We looked for the shear strain between [100] and [001] at which BaHf2PbO6 (P4/mmm) has a band gap of 3.42 eV, to within 0.01 eV, using PBEsol in CP2K. The crystal structures had been relaxed with r2SCAN before these calculations. Only the settings 0, +1.8, +3.6 and +5.4 % were available for the runs.

At 0 %, the first calculation gave 3.49 eV.
After the first run at the end of the range gave too high a value, the only settings left were on one side of it. We ran +3.6 % next. The result was 3.42 eV.
The value was within the tolerance, so we stopped after two runs.